At which strain along [0001] under uniaxial stress does the band gap of Ga5InAsP5 (P3m1) come to 0.63 eV, within 0.01 eV? We determine this with PBE in ABINIT. Calculations are possible at -1, 0, +1 and +2 % and at no intermediate or further settings.

At 0 %, the first run yields 0.71 eV. Since the result is too high and one run does not fix the direction, a second run follows at +1 %. It gives 0.63 eV. The result meets the target within the tolerance, and the search stops after two runs.